Our question is this: which strain along [001] under uniaxial stress brings the transverse strain of CoRu7 (Amm2) to -0.239 %, to within 0.020 %? To find out, we run calculations with PET-OMat-S in UPET 0.3.1. Only the settings -1, -0.5, +0.5 and +1 % can be used for the runs, so we have to pick from this list.

We start at -0.5 % and get 0.111 %. Our result is too high, so we need to move the setting. We know that a crystal that is stretched in one direction usually shrinks across it. That points us to +0.5 %, which gives -0.119 %. If we draw a straight line through the last two results, it hits the target at about +1.02 %. We run the nearest available setting, +1 %, and get -0.231 %. That is close enough to the target of -0.239 %, so the search stops here after three runs.